Using the unnamed code with DD-RSH-CAM, we screen 13 crystals of two elements one by one for a minimum direct gap of 1.702 eV within 0.300 eV. The underlying crystal structures were obtained by relaxation with r2SCAN.

Each candidate's mean atomic mass is available beforehand:

```
candidate	mean atomic mass (u)
GeF3 (Fm-3m)	32
SiF3 (Fm-3m)	21
CdSe (R3m)	96
SrO2 (Cmcm)	40
SiO2 (P3_221)	20
CdS (R3m)	72
GeO2 (P3_121)	35
GaSe (Pnnm)	74
AlSe (Pnnm)	53
PbF3 (Fm-3m)	66
ZnS (P6_3mc)	49
SiC (P6_3mc)	20
CdTe (R3m)	120
```

Earlier results for crystals of two elements show that a higher mean atomic mass mostly goes with a smaller minimum direct gap, which guides the choice.

For GeO2, the first candidate, the minimum direct gap is 8.007 eV. The result exceeds the target. Next is CdSe, with a higher mean atomic mass of 96 u, which yields 1.902 eV. With this result, the crystal matching 1.702 eV is found.